Candidates among crystals that contain manganese for a required formation energy

Which of 12 crystals that contain manganese has a formation energy of -1.617 eV/atom, within 0.100 eV/atom? The formation energy is calculated with PBEsol in VASP 6.6.1, one candidate at a time.

For each candidate, the mean atomic mass is available in advance, as shown below.

| candidate | structure | mean atomic mass (u) |
|---|---|---|
| Cs2MnF6 | Fm-3m | 48 |
| Mn3CoIr2Ge6 | Cmmm | 87 |
| MnNi4Pd2Pt | P4mm | 87 |
| BaMn2Al2 | I4/mmm | 60 |
| Zr2MnMoB8 | Pmmm | 35 |
| Mn2Cu2GeSb | Pmm2 | 72 |
| LaMnAg2 | P4/mmm | 102 |
| LaYMn2O6 | P-3m1 | 43 |
| Mn2TeSe | P-6m2 | 79 |
| MnFeCo | I4mm | 57 |
| Mn3O4 | Fdd2 | 33 |
| MnSnO3 | R32 | 44 |

In earlier results for crystals that contain manganese, the mean atomic mass and the formation energy mostly rise together: a higher mean atomic mass is accompanied by a higher formation energy. The choice of candidates follows this trend.

1. For BaMn2Al2, the first candidate, a formation energy of 0.252 eV/atom is calculated.
2. As the value lies above the target, Mn3O4 is selected, having a lower mean atomic mass of 33 u. It gives -1.650 eV/atom.

This is the crystal that was sought, and the search ends after two runs.